### Searching crystals that contain copper for a target maximum zone-centre phonon frequency without LO shift

We have 10 crystals that contain copper and want one whose maximum zone-centre phonon frequency without LO shift is 506.23 cm⁻¹, give or take 10.00 cm⁻¹. The maximum zone-centre phonon frequency without LO shift is calculated with r2SCAN in VASP, one candidate at a time.

We already have the mean nearest-neighbour distance for all candidates from earlier work, as follows.

| candidate | structure | mean nearest-neighbour distance (Å) |
|---|---|---|
| Cu4Br3Cl | Pm-3m | 2.65 |
| Cu3Ir | Fm-3m | 2.52 |
| CuAgSe | Cmcm | 2.44 |
| AlCuCl4 | P-42c | 2.18 |
| MgCuSb | half-Heusler | 2.68 |
| CuO | P4_2/mmc | 1.94 |
| CdCu2SnS4 | I-42m | 2.36 |
| Co2CuSn | Heusler | 2.54 |
| In4CuAg | I422 | 2.85 |
| ScCuTeO | Pmm2 | 2.19 |

Earlier results for crystals that contain copper show that those with a larger mean nearest-neighbour distance mostly have a lower maximum zone-centre phonon frequency without LO shift. We use this to guide the choice. The search opens with Co2CuSn. Its maximum zone-centre phonon frequency without LO shift is 251.36 cm⁻¹. To bring the value up to the target, we chose a crystal with a smaller mean nearest-neighbour distance, namely CuO at 1.94 Å. The result is 542.30 cm⁻¹. That is too high, so we moved to a crystal with a larger mean nearest-neighbour distance: AlCuCl4, at 2.18 Å. It gives 513.21 cm⁻¹. This is the one we were looking for, found after three runs.